We require the share of S replaced by I that brings the distance to the site's neighbours of Rb2S (antifluorite) to 3.6729 Å (tolerance 0.0060 Å). Runs were made with GPAW at the PBEsol level. Runs are limited to 0, 6.25, 12.5 and 25 %, and no intermediate settings are available.

The first run, at 6.25 %, gives 3.6459 Å. The value is below the target. With only one point the direction is unknown, so we tried 25 %, which gives 3.6894 Å. On a linear estimate the target lies at roughly 17.9 %, so the next run was at 12.5 %. It gives 3.6604 Å. No setting meets the tolerance. The target of 3.6729 Å lies between the results for 12.5 % and 25 %, which are neighbouring settings, but neither is close enough. The nearer is 12.5 %, at 3.6604 Å. A straight line between the two results reaches the target at about 17.9 %.

The table below lists each run in turn, from first to last.

```json
[
  {"share replaced (%)": 6.25, "mean distance to neighbours (Å)": 3.6459},
  {"share replaced (%)": 25, "mean distance to neighbours (Å)": 3.6894},
  {"share replaced (%)": 12.5, "mean distance to neighbours (Å)": 3.6604}
]
```